At what strain along [0001] under uniaxial stress does Hf3TaTeSe7 (P3m1) arrive at a transverse strain of -0.260 %, give or take 0.030 %? The search below answers this with rVV10 calculations in the unnamed plane-wave code. Runs are available at -3, -1.5, +1.5 and +3 % and at no other settings.

A first calculation at -1.5 % yields 0.198 %.

It is known that a crystal that is stretched in one direction usually shrinks across it. Since the value found so far is too high, the search shifts accordingly to +3 %, where the result is -0.268 %.

With that, the target of -0.260 % is met within the tolerance, and two runs turned out to be enough.

Judging by interpolation between the runs, exactly -0.260 % lies at around +2.92 %.